# Adjusting the biaxial strain in the (100) plane to set the density of BaTiO3 (P4mm)

We sought the biaxial strain in the (100) plane at which BaTiO3 (P4mm) had a density of 6.057 g/cm³, within 0.010 g/cm³, and answered the question with PET-OMAD-S in UPET. Calculations could be performed at 0, +0.8, +1.6 and +2.4 %, and at these settings alone.

A first run was made at 0 %. It gave 6.079 g/cm³.

The value obtained so far was too high. Since stretching a crystal usually lowers its density, the next run used +1.6 %, which gave 5.955 g/cm³.

Since the results at 0 % and +1.6 % lay on either side of the target, +0.8 % was chosen next, between them. The value there was 6.017 g/cm³.

No setting met the tolerance. The target of 6.057 g/cm³ fell between the results for the adjacent settings 0 % and +0.8 %, of which 0 % came closer with 6.079 g/cm³. Linear interpolation placed the target at about +0.28 %.